The target is a band gap of 1.321 eV, with a tolerance of 0.200 eV. There are 9 crystals of three elements to choose from. We calculate them one at a time, with PBE+D3(BJ) in Quantum ESPRESSO 7.5. All structures had been relaxed in advance. That relaxation used PBE, a different method.

Here are the candidates with their mean atomic mass. These values are known in advance.

| candidate | mean atomic mass (u) |
|---|---|
| Al3InP4 (P-43m) | 40.0 |
| BaAu2Se2 (I4/mmm) | 137.8 |
| ZnCd2S3 (I-4m2) | 64.4 |
| NaAg4I5 (C2/m) | 108.9 |
| Na3BrCl2 (Immm) | 36.6 |
| SrCu2Sb2 (P4/nmm) | 91.6 |
| GaInSb2 (P-4m2) | 107.0 |
| GaPO4 (P3_121) | 27.4 |
| AlInAs2 (P-4m2) | 72.9 |

For crystals of three elements, a higher mean atomic mass mostly goes with a smaller band gap. Earlier results show this. It helps us pick the next candidate.

First we calculate Al3InP4. The result is 1.786 eV.

The target is lower than this. We move to a crystal with a higher mean atomic mass. That is ZnCd2S3, at 64.4 u. The result is 1.246 eV.

This crystal fits. The search is over.